The share of Si replaced by Ge is varied until the density of states near the Fermi level of MnSi (P2_13) lies within 0.006 states/eV per atom of 0.307 states/eV per atom. The density of states near the Fermi level is obtained with HSE06 in the unnamed plane-wave code. The structures were not relaxed with the method used here but with PBEsol. Only the settings 0, 25, 50, 75 and 100 % are available for calculation.

At 0 %, the first run yields 0.245 states/eV per atom. At the starting setting, which lies at one end of the range, the value came out too low. All remaining candidates lie on one side of this setting. Of these, 25 % was run next. Its result is 0.280 states/eV per atom. A straight line through the last two runs reaches the target at about 44 %. The nearest available setting is 50 %, which gives 0.304 states/eV per atom. The deviation from 0.307 states/eV per atom is within the tolerance. In total, the search took three runs.